So here's the problem: of 12 crystals that contain titanium, which one has a maximum zone-centre phonon frequency without LO shift of 322.44 cm⁻¹, to within 20.00 cm⁻¹? We'll compute the maximum zone-centre phonon frequency without LO shift one candidate at a time, with PBEsol in VASP.

For each candidate the mean atomic mass is already available, as listed below.

| candidate | structure | mean atomic mass (u) |
|---|---|---|
| TiAl2Ru3 | P-3m1 | 67.5 |
| TiCdPd2 | P4/mmm | 93.3 |
| Mg2TiO4 | I-42d | 22.9 |
| TiN | P6_3/mmc | 30.9 |
| TiWAs2 | Imm2 | 95.4 |
| Ti2NbWO8 | Immm | 41.7 |
| ZrTiO4 | R-3m | 33.8 |
| TiMo3CN3 | P3m1 | 48.7 |
| TiPdSi | half-Heusler | 60.8 |
| TiNbC2 | P-3m1 | 41.2 |
| TiCo6W | P-6m2 | 73.2 |
| TiTa3Ru2 | P4/mmm | 132.1 |

Earlier results for crystals that contain titanium show that those with a higher mean atomic mass mostly have a lower maximum zone-centre phonon frequency without LO shift. That gives us a way to choose the next candidate.

So we try TiN first, and the maximum zone-centre phonon frequency without LO shift is 653.67 cm⁻¹.

The result is above the target, so we pick a crystal with a higher mean atomic mass, namely TiCo6W at 73.2 u, and get 318.46 cm⁻¹.

So this crystal is the match, and the search ends after two runs.